The question here is at which strain along [100] under uniaxial stress the minimum optical phonon frequency of SiO2 (rutile) reaches 226.4 cm⁻¹, within 0.5 cm⁻¹. We answer it with calculations using PBEsol in Quantum ESPRESSO 7.5. Calculations are available only at the following settings: -3, -2, -1 and 0 %.

A first calculation at 0 % yields 216.4 cm⁻¹. With the first run at the edge of the range and its value too low, there is just one direction left. We continue with −2 % and obtain 220.8 cm⁻¹.

The step helped but did not reach the target, so we continue in the same direction to −3 %. The result is 226.7 cm⁻¹. The target is reached at −3 %, where the value is 226.7 cm⁻¹. That took three runs altogether.